Calculations with MACE-MPA-0 in MACE 0.3.16, carried out for one candidate at a time, are used to find which of 11 crystals of space group R-3m has an elastic constant C44 of 49 GPa within 4 GPa.

From earlier calculations, the candidates have the following values of volume per atom.

```
candidate   volume per atom (Å³)
TiTaN2                     10.10
Ti4FeNiIr2                 14.41
TaNbIn2Fe4                 14.84
NiAgPt2                    15.00
Ga4InN5                    10.34
Li2ScTaRh4                 14.63
LuYAu6                     20.20
TaNbAl2Fe4                 12.98
LiSbO2                     13.01
TaNbGa2Fe4                 13.21
ScGaCu2O4                  12.42
```

The choice of candidates rests on a trend seen in earlier results for crystals of space group R-3m, where a larger volume per atom mostly comes with a lower elastic constant C44.

The first candidate is Ga4InN5, with an elastic constant C44 of 91 GPa. Since the result is too high, TaNbAl2Fe4 is chosen next for its larger volume per atom (12.98 Å³). Its calculation yields 118 GPa. The result for TaNbAl2Fe4 moved away from the target, contrary to the rule of thumb, so the volume per atom does not determine the outcome alone. The search continues. A result above the target calls for a crystal with a larger volume per atom. The next candidate, NiAgPt2 (15.00 Å³), gives 46 GPa. This crystal is therefore the one sought, and the search ends.